# Target minimum direct gap in crystals of three elements: candidate search

15 crystals of three elements are candidates. Goal: minimum direct gap 4.9 eV within 0.2 eV. The minimum direct gap of each is computed in turn with SCAN in VASP. Before these calculations, all structures had been relaxed with r2SCAN.

Known mean atomic mass for all candidates:

```
candidate     structure  mean atomic mass (u)
Zn2PbS3           P-3m1                  72.4
LiAsF6              R-3                  24.5
V2CdO6             C2/m                  34.5
Na3Ag3As2          R-3m                  67.8
RbKS3            Cmc2_1                  44.1
RbAgSe     half-Heusler                  90.8
ZrSiO4         I4_1/amd                  30.6
GaBO3              R-3c                  25.7
Rb2SnAs2           Ibam                  87.9
ZnAu2O4          I4_1/a                  74.8
NaHO             P2_1/m                  13.3
ZrHf3O8           P-4m2                  62.9
Cu3AgI4           P-43m                 100.8
Y3InN4             R-3m                  54.7
K2SnI6            Fm-3m                 106.5
```

The choice relies on earlier results for crystals of three elements: where the mean atomic mass is higher, the minimum direct gap is mostly smaller.

RbAgSe is calculated first: 0.7 eV. The value is too low. GaBO3, with a lower mean atomic mass of 25.7 u, comes next and gives 4.9 eV. With a target of 4.9 eV, this crystal meets the criterion, and no further crystals are needed.